For BN (P6_3/mmc), the strain along [1-100] under uniaxial stress is sought at which the band gap equals 3.390 eV to within 0.010 eV. The calculations use GFN1-xTB in tblite. The runs are restricted to the settings -3, -1.5, 0, +1.5 and +3 %. Intermediate values cannot be computed.

The search begins at 0 %, with a result of 3.349 eV.
The value is too low, but a single run does not indicate the direction. A second run at +3 % gives 3.250 eV.
From a straight line through the last two points, about −1.2 % is expected to meet the target. The nearest setting is −1.5 %, and it gives 3.393 eV.
This agrees with the target of 3.390 eV within the tolerance. The search stops.